Calculations with PBE in GPAW were used to find the thickness of a film with (11-20) faces that brought the surface energy of HfMoN2 (P-6m2) to 2.06 J/m², within 0.01 J/m². Only the settings 4.4, 5.9, 7.4 and 8.9 Å were available for runs.

The first run, at 4.4 Å, gave 2.26 J/m². The result of the first run, made at an end of the range of settings, was too high. That left only the settings on one side. 7.4 Å was tried next and gave 2.10 J/m².

The change went toward the target but did not reach it. A run further on, at 8.9 Å, gave 2.06 J/m². The result lay within the tolerance, so the search stopped there.